Selecting from oxygen-doped crystals that contain nitrogen by change in volume per atom

Here the search runs over 10 oxygen-doped crystals that contain nitrogen, seeking a change in volume per atom of 0.6 % within 0.1 %. We compute one candidate at a time, with PBE in Quantum ESPRESSO. The following table collects the distance to the site's neighbours of the candidates, as found in earlier calculations.

```
candidate	crystal structure	defect	mean distance to neighbours (Å)
AlGa5P3N3	P3m1	O-doped, cell of 36 atoms	2.2256
ScZr3N4	Pm-3m	O-doped, cell of 32 atoms	2.3516
Ca2NCl	P-3m1	O-doped, cell of 36 atoms	2.4712
Zr4C3N	R-3m	O-doped, cell of 32 atoms	2.4017
Al3PN2	P3m1	O-doped, cell of 24 atoms	2.0596
TaMoN	P4/nmm	O-doped, cell of 24 atoms	2.2725
Ge2SiN4	P2_1/m	O-doped, cell of 28 atoms	1.8890
Zr3Ge3N8	R3	O-doped, cell of 28 atoms	2.0794
SiGe5N8	Pm	O-doped, cell of 28 atoms	1.9244
Si2GeN4	Pm	O-doped, cell of 28 atoms	1.8860
```

For oxygen-doped crystals that contain nitrogen, previous results suggest that the change in volume per atom is mostly smaller where the distance to the site's neighbours is larger. The choice is guided by this.

We calculate O-doped AlGa5P3N3 first and obtain 2.3 %. Too high. The next candidate, O-doped Ca2NCl, has a larger distance to the site's neighbours (2.4712 Å) and gives −0.6 %. The linear estimate from the last two results places the target near a distance to the site's neighbours of 2.3696 Å. The closest remaining candidate is O-doped ScZr3N4, at 2.3516 Å, which yields 0.1 %. A straight line through the last two results puts the target at a distance to the site's neighbours of about 2.2662 Å. Of the candidates left, O-doped TaMoN comes nearest (2.2725 Å), and it gives 0.3 %. The search ends without a match. On the results so far and the rule guiding the search, the crystal sought should have a distance to the site's neighbours between 2.2256 Å and 2.2725 Å, yet none of the untried candidates falls in that range. The closest result was that of O-doped TaMoN, at 0.3 %.